### Search over thickness of a film with (11-20) faces for a target surface energy of LuSi2 (P6/mmm)

Target: surface energy of LuSi2 (P6/mmm) equal to 0.689 J/m² (tolerance 0.010 J/m²). Varied: thickness of a film with (11-20) faces. Method: PET-OMat-S, UPET 0.3.1. Runs exist for 4.1, 6.1, 8.2 and 10.2 Å only. Other settings are not covered.

Run 1: 4.1 Å, result 0.881 J/m².
After the first run, at a boundary setting, the value exceeded the target. The search continues on the one remaining side with 8.2 Å, which yields 0.670 J/m².
Since the target is bracketed by 4.1 Å and 8.2 Å, 6.1 Å is tried next. It gives 0.695 J/m².
The result matches 0.689 J/m² within the tolerance. The search ends after three runs.